## On the elastic constant C11 of crystals of space group P-3m1 and the search for a target value

The aim is to find, among 10 crystals of space group P-3m1, a crystal whose elastic constant C11 equals 242.7 GPa to within 10.0 GPa. Candidates are evaluated successively by r2SCAN+rVV10 calculations with the unnamed code.

Earlier calculations provide the mean nearest-neighbour distance for every candidate, as summarised in the following table.

| candidate | mean nearest-neighbour distance (Å) |
|---|---|
| YSc2N3 | 2.30 |
| PtSnS4 | 2.48 |
| Ga2CoS4 | 2.27 |
| CaPb3I8 | 3.18 |
| SnPb2I6 | 3.22 |
| VCrTe4 | 2.71 |
| ScAlCu2O4 | 1.88 |
| MgH2O2 | 1.19 |
| NbSnS4 | 2.52 |
| AlGaCu2O4 | 1.87 |

For crystals of space group P-3m1, prior data suggest that the mean nearest-neighbour distance and the elastic constant C11 move in opposite directions: a larger mean nearest-neighbour distance mostly coincides with a lower elastic constant C11. This relation is used to guide the search. We begin with AlGaCu2O4, for which the elastic constant C11 comes out as 292.3 GPa. This result is too high, so a crystal with a larger mean nearest-neighbour distance is chosen next: Ga2CoS4, with a mean nearest-neighbour distance of 2.27 Å. It gives 120.7 GPa. Drawing a straight line through the last two points, the target corresponds to a mean nearest-neighbour distance near 1.99 Å. Of those left, ScAlCu2O4 is closest at 1.88 Å, and its result is 244.7 GPa. This identifies the crystal sought, and no further candidates need to be examined.